The effective electron mass across crystals that contain zinc and the search for a target value

Among 10 crystals that contain zinc, which one reaches an effective electron mass of 0.343 mₑ, within 0.009 mₑ? We calculate the effective electron mass with PW91 in SIESTA 5.4.2, candidate by candidate. The geometries come from an earlier relaxation with PBEsol. Earlier calculations give the minimum direct gap of each candidate. The table lists these values.

| candidate | minimum direct gap (eV) |
|---|---|
| Mg2Zn3Se2S3 (R3m) | 2.1 |
| Lu2ZnS4 (spinel) | 0.5 |
| MgZnSiO4 (Imma) | 3.1 |
| K4ZnAsP (R3m) | 1.1 |
| Ca4ZnO5 (R-3m) | 3.5 |
| ScZnAlO4 (R3m) | 3.5 |
| MgZnCd2S4 (P3m1) | 1.7 |
| Mg4ZnO5 (R-3m) | 3.5 |
| Mg4ZnO5 (I4/mmm) | 3.7 |
| ScZnInO4 (R3m) | 2.0 |

The trend holds within crystals that contain zinc. Earlier results link a larger minimum direct gap to a larger effective electron mass in most cases. So the minimum direct gap guides the choice.

We start with K4ZnAsP. The result is 0.252 mₑ. Below the target, so we move to a larger minimum direct gap. ScZnInO4 (2.0 eV) yields 0.266 mₑ. The result is too low. MgZnSiO4 has a larger minimum direct gap, namely 3.1 eV. It comes out at 0.342 mₑ. That crystal meets the target of 0.343 mₑ. The search ends after three runs.